Among 12 crystals of three elements, we seek one whose band gap is 2.6 eV within 0.1 eV, calculating candidates one by one with PBE in the unnamed code. The table below lists the formation energy of every candidate, taken from earlier calculations.

| candidate | formation energy (eV/atom) |
|---|---|
| MgCdTe2 (P-4m2) | -0.6686 |
| ZrTi3O8 (Cmmm) | -3.0869 |
| ReMoO6 (P4mm) | -1.7936 |
| Sc4Ti3O12 (R-3) | -3.2345 |
| ZnNiSn8 (C222) | -0.0112 |
| YInO3 (R32) | -2.4999 |
| LiYTe2 (R3m) | -1.0525 |
| Ge2Se3S (C2) | -0.2721 |
| MoSi3C4 (Cm) | 0.0972 |
| YAlO3 (R-3c) | -3.2716 |
| MgNi3O4 (Pm-3n) | -1.2373 |
| TaSnS2 (P6_3/mmc) | -0.8635 |

For crystals of three elements, earlier results link a higher formation energy with a smaller band gap in most cases, which indicates where to look next. The first candidate is Ge2Se3S, with a band gap of 1.7 eV. The next candidate, TaSnS2, has a lower formation energy of -0.8635 eV/atom, chosen because the last result was too low. Its result is 0.0 eV. TaSnS2 does not follow the rule of thumb, since its result lies further from the target. Factors besides the formation energy play a part, and the search continues. The next candidate, ZrTi3O8, has a lower formation energy of -3.0869 eV/atom, chosen because the last result was too low. Its result is 1.9 eV. With the result below the target, the search moves to a lower formation energy and takes YAlO3 (-3.2716 eV/atom), which gives 5.1 eV. A value that is too high calls for a higher formation energy, so Sc4Ti3O12, whose formation energy is -3.2345 eV/atom, is calculated next, giving 2.6 eV. This crystal meets the target of 2.6 eV, so the search ends after five runs.